The search described below seeks the pressure at which Cu3Ag3SnSb (Pmm2) has a density of 9.4 g/cm³, within 0.1 g/cm³, with every run done with PBE in VASP. Runs are available at 0, 4, 8 and 16 GPa and at no other settings, which means the setting in question can only be one of these.

The first run, at 0 GPa, gives 9.0 g/cm³. It is known that pressure raises the density. With the current value too low, this pointed the search toward 4 GPa, and the run there gave 9.4 g/cm³. With 9.4 g/cm³ at 4 GPa, the target of 9.4 g/cm³ is met, after two runs in total.